We look for a crystal with a density of 3.250 g/cm³, within 0.200 g/cm³, among 13 crystals of space group Fm-3m. Each candidate is calculated separately with PBE, using VASP 6.6.1. The mean atomic mass of each candidate is known beforehand and appears in the table below.

| candidate | mean atomic mass (u) |
|---|---|
| K6MnCl8 | 38 |
| Na2TiCl6 | 34 |
| La2ScAlO6 | 45 |
| ScZn2SbO6 | 39 |
| Ba2NiMoO6 | 53 |
| Ba2TaPO6 | 58 |
| Rb2CaZnBr6 | 76 |
| Ba2TaAsO6 | 63 |
| Li3Hg | 55 |
| Cs2NaLaF6 | 54 |
| MnNi6Se8 | 69 |
| Ba2TaSbO6 | 67 |
| K2NaCrF6 | 27 |

Among crystals of space group Fm-3m, a higher mean atomic mass has mostly gone together with a higher density in earlier results, and the search uses this as a guide. For K6MnCl8, the first candidate, the result is 1.927 g/cm³. Since the last result is too low, La2ScAlO6 is chosen next for its higher mean atomic mass of 45 u. The calculation gives 6.074 g/cm³. A straight line through the last two results puts the target at a mean atomic mass of about 40 u. Of the candidates left, ScZn2SbO6 (39 u) comes nearest, and it gave 5.146 g/cm³. No untried candidate has a mean atomic mass between 38 u and 39 u, which is the range that the results and the search rule point to. The nearest value found was 1.927 g/cm³, for K6MnCl8. For this reason the search is closed without a match.